Searching among crystals of space group Cc for a chosen band gap

A band gap of 3.6 eV, within 0.1 eV, is the target. The 10 candidates are crystals of space group Cc, and each is calculated individually with LDA in GPAW 26.7.0.

The mean atomic mass of each candidate is already known and listed below.

| candidate | mean atomic mass (u) |
|---|---|
| Li2SeO3 | 23 |
| Li2SO3 | 16 |
| Al3AsP2 | 36 |
| Be3Te2S | 52 |
| Al3GaP4 | 34 |
| Ga3AlAs4 | 67 |
| Cu2SnS3 | 57 |
| Ga2Te3 | 104 |
| HfSiN2O | 50 |
| Li2TeO3 | 32 |

Among crystals of space group Cc, a higher mean atomic mass mostly goes with a smaller band gap, as earlier results show. The search uses this to choose the next candidate. The search starts with Ga2Te3, which gives 0.5 eV. A result that is too low calls for a lower mean atomic mass. The candidate Be3Te2S has 52 u. It yields 1.8 eV. Since the result is too low, Li2SeO3 is chosen next for its lower mean atomic mass of 23 u. It yields 3.6 eV. This crystal is therefore the one that was sought.